Among 12 crystals that contain molybdenum, we want one whose elastic constant C12 is 60 GPa, within 1 GPa. The elastic constant C12 comes from PBE+D3(BJ) calculations in VASP 6.6.1, one crystal at a time.

Earlier calculations provide one more number per candidate, the formation energy. See the table.

```
candidate         formation energy (eV/atom)
MoAsF (R3m)                            -0.82
W2Mo2SeS7 (P3m1)                       -0.92
MoAsBr (R3m)                           -0.26
ZrMoS4 (P-6m2)                         -1.15
WMoS2O2 (P-6m2)                        -1.30
ReMoTe2S2 (P3m1)                       -0.34
MoTeSe (P-6m2)                         -0.45
TiMoS4 (P-6m2)                         -1.12
MoS2 (R3m)                             -1.01
WMo3S8 (P-6m2)                         -0.99
MoS2 (P6_3/mmc)                        -1.01
MoTeS (P6_3mc)                         -0.60
```

We use a trend from earlier results. In crystals that contain molybdenum, a higher formation energy usually comes with a lower elastic constant C12. The search begins with MoAsBr, which gives 36 GPa. This is too low. So we pick a crystal with a lower formation energy: MoAsF, with -0.82 eV/atom. It gives 44 GPa. This falls short. We try ZrMoS4, with a lower formation energy of -1.15 eV/atom. It gives 71 GPa. Too high. We move to a higher formation energy and choose W2Mo2SeS7, whose formation energy is -0.92 eV/atom. The result is 52 GPa. The value is below the target. So the next crystal should have a lower formation energy. MoS2 (R3m) has -1.01 eV/atom, and it gives 57 GPa. Too low. We move to a lower formation energy and choose TiMoS4, whose formation energy is -1.12 eV/atom. The result is 60 GPa. So this crystal is the one we wanted. We stop.